Which of 15 crystals that contain barium has a volume per atom of 27.4 Å³, within 0.8 Å³? This is found by calculations with PET-OMAD-S in UPET, one candidate at a time. For each candidate, the mean atomic mass is known in advance. The values are as follows.

```
candidate      structure  mean atomic mass (u)
BaZn2As2          I4/mmm                  83.6
BaCaWMoO8            I-4                  48.8
BaTaTe3         P6_3/mmc                 140.2
Ba2SbAsS6          Fm-3m                  66.4
Ba2ZrHfO6          Fm-3m                  64.0
Ba2NaCa4LiN2        Amm2                  49.3
BaAlGa             P-6m2                  78.0
BaAl2In2            Imm2                  84.2
BaCd           CsCl type                 124.9
BaGe2          CdI2 type                  94.2
BaTl2           P6_3/mmc                 182.0
Ba2VGaO6            Pmm2                  49.1
BaSr3F8            Pm-3m                  46.0
BaSr2Al3Ge3H3         R3                  51.2
BaCu2Se2          I4/mmm                  84.5
```

Earlier results for crystals that contain barium show that those with a higher mean atomic mass mostly have a larger volume per atom. This is used to guide the choice. First, BaCu2Se2 is calculated. The result is 20.7 Å³. The result is too low. A higher mean atomic mass is therefore sought. BaCd is chosen (124.9 u), and it gives 35.8 Å³. By a linear estimate, a mean atomic mass of about 102.4 u is needed. The closest remaining candidate is BaGe2 (94.2 u). The result is 26.9 Å³. The target of 27.4 Å³ is met by this crystal. The search stops here.